Locating a desired formation energy among crystals of space group P2

The question here is which of 17 crystals of space group P2 has a formation energy of -3.5479 eV/atom, within 0.1000 eV/atom. I calculated the formation energy for one candidate at a time with PBEsol in VASP. Earlier calculations provide the following values of the volume per atom for the candidates.

```
candidate      volume per atom (Å³)
ZnHgS2                         19.8
YTaNbAlO8                      11.4
La4Cu2AgAuSe8                  23.4
TiSiCO6                        13.4
Sc6AlInN8                      11.1
ZrTiWSi6                       14.4
LuScNb2O8                      11.9
LuScTaNbO8                     11.9
Li6BiAsO8                       9.3
Hf2TiSi3O12                    15.6
NiAuSn6Bi2                     24.6
HfTiSi2Ge2                     15.6
ZrHfNb2O8                      12.0
Zr3HfO8                        12.2
Zr2TiVSi8                      14.7
ZnCd5SeS5                      24.3
KNa5Sb2O8                      13.0
```

In earlier results for crystals of space group P2, those with a larger volume per atom mostly had a higher formation energy. I relied on this when choosing the next candidate.

A first calculation for ZnCd5SeS5 gave -0.6319 eV/atom.

To bring the value down, I chose Zr3HfO8, whose volume per atom is smaller at 12.2 Å³. Its result was -3.5479 eV/atom.

This crystal is the one that was sought, and the search ended after two runs.